The biaxial strain in the (100) plane at which the in-plane stress of MnGaGe (P4/nmm) attains 0.67 GPa, within 0.10 GPa, was located by means of PBE calculations in GPAW. Runs are available at -1, -0.5, +0.5 and +1 % and at no other settings.

We began at −1 %, which yielded −1.39 GPa. The next setting, −0.5 %, was selected on physical grounds: the value so far was too low, and more stretching needs more tensile stress. This run gave −0.64 GPa.

A straight line through the last two points reaches the target at about +0.37 %. The nearest available setting is +0.5 %, which gave 0.60 GPa. With this value inside the tolerance, the search was concluded.